At which biaxial strain in the (0001) plane does the volume per atom of ZnSiN2 (R3m) reach 10.774 Å³, within 0.010 Å³? I answer this with PBE calculations in VASP. My calculations cover 0, +0.5, +1 and +1.5 % and nothing else.

The first run, at +0.5 %, gives 10.863 Å³. Because stretching a crystal usually gives it more volume and the current value is too high, the next setting to try is 0 %. It gives 10.780 Å³. It meets the target of 10.774 Å³ within the tolerance, so I made no further runs.